**Searching crystals that contain tin for a wanted maximum zone-centre phonon frequency without LO shift**

Which of 15 crystals that contain tin has a maximum zone-centre phonon frequency without LO shift of 626.29 cm⁻¹, within 20.00 cm⁻¹? To find out, we calculate the maximum zone-centre phonon frequency without LO shift with PBE in SIESTA, one candidate at a time.

The table below lists the volume per atom for each candidate, taken from earlier calculations.

```
candidate,volume per atom (Å³)
NaSn2 (Fd-3m),30.9
Ba2ZrSnO6 (P4/mmm),15.1
Mg2ZrSnO6 (Fm-3m),13.6
ZrSnS4 (Cmmm),24.1
Ca2TiSnO6 (I4/m),12.3
Ti2SnPbO6 (R-3),16.1
Sc3SnN (Pm-3m),17.8
Ti2ZnSn (Pmmm),17.6
PtSn2 (fluorite),23.9
GeSnN2 (R3m),17.8
TiNiSn (half-Heusler),17.6
InAg2Sn (Cmmm),21.8
Si2GeSn (P3m1),25.3
GeSnSe2 (R-3m),25.8
MgSnN2 (R3m),14.9
```

Among crystals that contain tin, earlier results show that the maximum zone-centre phonon frequency without LO shift is mostly lower when the volume per atom is larger. This guided which candidate we tried.

The calculation for TiNiSn, the first candidate, gives 226.83 cm⁻¹. That lies below the target, so we move to Ca2TiSnO6, which has a smaller volume per atom of 12.3 Å³. The calculation gives 771.11 cm⁻¹. A straight line through the last two results puts the target at a volume per atom of about 13.7 Å³. Of the candidates left, Mg2ZrSnO6 comes nearest, with 13.6 Å³, and it gives 875.10 cm⁻¹. With Mg2ZrSnO6, the value went the wrong way, contrary to what the rule of thumb suggests. Evidently the volume per atom alone does not decide the outcome. We carry on. Since we are above the target, we look for a larger volume per atom. For Ti2SnPbO6 it is 16.1 Å³, and the result is 637.00 cm⁻¹. This crystal fulfils the target of 626.29 cm⁻¹. It is the one we were looking for, found after four runs.